# Finding the strain along [010] under uniaxial stress at which ZnCdSeS (Pmc2_1) reaches a target minimum direct gap

We search for the strain along [010] under uniaxial stress at which the minimum direct gap of ZnCdSeS (Pmc2_1) equals 0.868 eV within 0.006 eV, using PBEsol+D3(BJ) in GPAW. The structures used here come from an earlier relaxation with PBEsol. Runs can only be done at -1.2, 0, +1.2 and +2.4 %. Nothing in between is available.

At +1.2 %, the first calculation yields 0.906 eV. The value is above the target. To find the direction, a second run is made at 0 %, giving 0.943 eV. A straight line through the last two runs reaches the target at about +2.4 %. The nearest available setting is +2.4 %, which gives 0.865 eV. This lies within the tolerance, and the search ends.

Below, the runs discussed above are listed in the sequence in which they were performed.

```
strain (%)  minimum direct gap (eV)
1.2                           0.906
0                             0.943
2.4                           0.865
```